The question was at which shear strain between [001] and [110] the mean nearest-neighbour distance of AlAs (zinc blende) comes to 2.445 Å, within 0.001 Å. We answered it with WC calculations in GPAW. The calculations are limited to 0, +1.2, +2.4 and +3.6 %.

A first calculation at 0 % yielded 2.461 Å. The search began at an extreme setting. That run gave a value above the target. All remaining candidates therefore lie on one side. The next run, at +2.4 %, gives 2.450 Å. A linear estimate from the last two runs places the target near +3.5 %. We used the nearest available setting, +3.6 %, and obtained 2.445 Å. This lies within the tolerance of the target value. No further runs are needed.